For GeSb2Te2Se2 (Imm2), we looked for the pressure at which the density was 5.74 g/cm³, give or take 0.01 g/cm³. We ran r2SCAN in the unnamed plane-wave code at one setting after another. We could only run calculations at 0, 0.5, 1 and 2 GPa, so we limited the search to these settings.

The first run, at 0.5 GPa, gave 5.82 g/cm³. At this point the value was too high. We knew that pressure raises the density, so we chose 0 GPa as the next setting, on the side that this pointed to. It gave 5.74 g/cm³. The value lay within the tolerance, and the search was complete after two runs.